### Setting the mean nearest-neighbour distance of AlIn3Cu4O8 (P2/m) by strain along [001] under uniaxial stress

This search determines the strain along [001] under uniaxial stress that brings the mean nearest-neighbour distance of AlIn3Cu4O8 (P2/m) to 1.8898 Å (tolerance 0.0007 Å). Each run is a PET-OMAD-S calculation in UPET 0.3.1. Runs are available only at -1, -0.5, 0, +0.5 and +1 %.

At 0 %, the starting point, the result is 1.8961 Å. The result so far is too high. Since stretching a crystal usually moves its atoms apart, the next run uses -0.5 %, which gives 1.8928 Å. A straight line through the last two runs reaches the target at about -0.95 %. The nearest available setting, -1 %, gives 1.8893 Å. The search is complete after three runs, since this value is within the tolerance.